For Li2Te (antifluorite), we want the pressure at which its mean nearest-neighbour distance equals 2.70 Å within 0.01 Å. Runs with PBE in VASP 6.6.1 settle this. The settings available for the runs were 0, 1.5, 3 and 4.5 GPa, and no others.

Starting with 3 GPa, we get 2.73 Å.
The value so far is too high. Since pressure usually brings the atoms closer together, the next setting should lie on the side that corrects this, so we try 4.5 GPa, which gives 2.70 Å.
Since the result now agrees with the target within the tolerance, no further runs are needed.